Locating a prescribed transverse speed of sound among crystals of space group C2/m that contain phosphorus

The task is to identify, among 12 crystals of space group C2/m that contain phosphorus, one with a transverse speed of sound of 2.934 km/s within 0.050 km/s. Calculations with MACE-MPA-0 in MACE 0.3.16 are carried out for one candidate at a time. Earlier calculations provide the volume per atom for every candidate, as set out in the following table.

```
candidate    volume per atom (Å³)
Co3Bi2P2                     16.9
MoP2                         14.8
TaNbP2                       16.3
LaYRu4P4                     16.5
TaAsP                        16.9
Ta3Nb4P7                     15.7
Sr2LaTaP4                    24.7
Eu3Zn6As4P2                  21.4
CaHfPd4P4                    16.3
In4PIO4                      19.6
Y4PIO4                       18.7
TaNb4P5                      16.1
```

Within crystals of space group C2/m that contain phosphorus, earlier results suggest that the transverse speed of sound is mostly lower where the volume per atom is larger. The candidates are chosen with this in mind. The first candidate is Y4PIO4, whose transverse speed of sound comes out as 2.656 km/s. The result lies below the target. Accordingly, Co3Bi2P2 was selected, whose volume per atom of 16.9 Å³ is smaller. Its calculation yielded 1.783 km/s. For Co3Bi2P2, the rule of thumb did not hold: the result moved away from the target. Evidently more than the volume per atom is involved, and the search proceeds. As the value is too low, the search moved to a smaller volume per atom, taking MoP2 (14.8 Å³). The outcome was 3.876 km/s. A straight line through the last two results places the target at a volume per atom of about 15.7 Å³. Of the remaining candidates, Ta3Nb4P7 comes nearest, at 15.7 Å³, and it gave 2.961 km/s. The result matches the target of 2.934 km/s, so this is the crystal that was looked for.